So, for Si3SnC2 (I-4m2): which pressure brings its mean nearest-neighbour distance to 2.0731 Å, to within 0.0050 Å? We'll work it out with PBE, using VASP. Keep in mind that the choices are 0, 5, 10 and 20 GPa. We can't do a run at any other setting.

First try: 20 GPa, which gives 2.0002 Å. So far the result is too low. The physics helps here: pressure usually brings the atoms closer together. Following that, we pick 5 GPa, which comes out at 2.0599 Å. A linear estimate based on the last two runs says about 1.7 GPa. The nearest setting we have is 0 GPa, giving 2.0831 Å. No available setting hits the target. The results for 0 GPa and 5 GPa, which are next to each other, lie on either side of 2.0731 Å, but both fall outside the tolerance. The closest is 0 GPa, with 2.0831 Å. Linear interpolation between them gives about 2.2 GPa.

For reference, this is the full list of runs, kept in the order we ran them.

| pressure (GPa) | mean nearest-neighbour distance (Å) |
|---|---|
| 20 | 2.0002 |
| 5 | 2.0599 |
| 0 | 2.0831 |